Among 10 crystals that contain arsenic, the search looks for one with a band gap of 0.9 eV (within 0.1 eV). Each candidate is calculated separately with WC in GPAW 26.7.0. The calculations use structures that had first been relaxed with PBE.

Below, the candidates are listed with their mean atomic mass, which did not need to be calculated for the search.

```
candidate,mean atomic mass (u)
Zn3Sn3As4 (P-42m),85
Al2GaSbAs2 (Cm),66
Al3Sb2As (P-4m2),67
Al5GaIn6As2P10 (P1),56
GaIn3Sb2As2 (P-4m2),101
Al3In3AsP5 (Cm),55
SrAu2As2 (P4/nmm),126
ZnPbAsP (R3m),95
Ga3InAs4 (Cm),78
Al5AsP4 (I-4),33
```

Among crystals that contain arsenic, earlier results suggest that the band gap mostly falls as the mean atomic mass rises. The search uses this to choose the next candidate.

The search begins with Al3Sb2As, which gives 0.7 eV. The last result is too low, so a crystal with a lower mean atomic mass is next: Al5GaIn6As2P10, whose mean atomic mass is 56 u. It gives 1.0 eV. With this result the search is complete. It took two runs in total.